I sought the biaxial strain in the (0001) plane at which the minimum direct gap of Ga4As3P (R3m) reaches 1.90 eV within 0.01 eV, using PBE0 calculations in the unnamed code. All calculations start from structures that I relaxed previously with PBE. Calculations can be carried out only at the following settings: -0.5, 0, +0.5 and +1 %.

The initial calculation at -0.5 % resulted in 1.96 eV. Starting from an extreme setting gave a value that was too high. With every remaining setting on one side, 0 % was tried next, and the result was 1.91 eV. This is close enough to 1.90 eV to fall within the tolerance, so no further runs were needed.